Tuning the minimum direct gap of Ba3ZrTi2O9 (P4/mmm) by shear strain between [110] and [001]

This page records a search for the shear strain between [110] and [001] that brings the minimum direct gap of Ba3ZrTi2O9 (P4/mmm) to 1.98 eV (tolerance 0.01 eV), using optB88-vdW as implemented in SIESTA. The crystal structures used here had previously been relaxed with r2SCAN. Only the following settings can be computed: 0, +1.5, +3 and +4.5 %.

The value obtained at +1.5 %, the starting point, is 1.94 eV.

As the value falls short of the target and the direction is not yet known, the next run is placed at +4.5 %. It gives 1.85 eV.

The last two runs, joined by a straight line, point to approximately +0.2 %. At 0 %, the closest available setting, the value is 1.98 eV.

The result is within the tolerance, so no further runs are needed. The search required three runs in total.